The aim here is to find the biaxial strain in the (001) plane at which the band gap of CsAlO2 (Fd-3m) reaches 4.413 eV within 0.010 eV, using PBEsol calculations in VASP. Runs are available at -1, 0, +1 and +2 % and at no other settings, which means the setting in question can only be one of these.

The initial run is made at 0 % and gives 4.367 eV. As the result is too low and the direction of change is not yet known, the next run is placed at +1 %, which yields 4.286 eV. A linear estimate from the last two results places the target near -0.6 %. The closest setting available is -1 %, where the value is 4.409 eV. The result is within the tolerance of the target, which concludes the search.

Each run mentioned above appears in the table that follows, listed in the sequence in which it was made.

```
strain (%)  band gap (eV)
0                   4.367
1                   4.286
-1                  4.409
```